At which thickness of a film with (110) faces does the minimum direct gap of ZnTe (zinc blende) reach 1.651 eV, within 0.020 eV? Calculations with PBE in Quantum ESPRESSO answer this. Values are available at 6.6, 10.9, 15.3 and 19.7 Å. Other settings have no entries.

At 6.6 Å, the first run gives 1.792 eV.

The first result, from an end setting, was too high. Settings on one side are all that is left. We try 10.9 Å next. The result is 1.638 eV.

That is within the tolerance. In total the search took two runs.